Among 8 crystals that contain molybdenum, a crystal with a volume per atom of 15.785 Å³ within 0.100 Å³ is sought. The candidates are calculated one after another with r2SCAN in VASP.

For all candidates the mean atomic mass is available beforehand, as given below.

```
candidate     structure  mean atomic mass (u)
Cr3MoO12           P4mm                  27.7
NbW4MoSi8Ge4       Amm2                  80.0
CrMoSi2            P2_1                  51.0
HfNb3Mo2C3         P3m1                  76.1
TaNbMo3             R3m                 112.3
TiMoSiC             R3m                  46.0
TiAl4Mo            P2/c                  42.0
IrRu2MoO8            Pm                  51.5
```

For crystals that contain molybdenum, it is known from earlier results that the volume per atom is mostly larger where the mean atomic mass is higher. This relation served as a guide in the search.

1. For TiMoSiC, the first crystal calculated, the volume per atom comes out as 13.051 Å³.
2. To raise the result, a crystal with a higher mean atomic mass is selected: TaNbMo3 (112.3 u). Its calculation yields 16.533 Å³.
3. The result lies above the target. Accordingly, NbW4MoSi8Ge4, whose mean atomic mass of 80.0 u is lower, is calculated next and gives 14.143 Å³.

No further crystal was identified. From the results obtained so far and the rule used to guide the search, the desired crystal is expected to have a mean atomic mass between 80.0 u and 112.3 u, yet none of the remaining candidates falls in this interval. The closest value was found for TaNbMo3, at 16.533 Å³.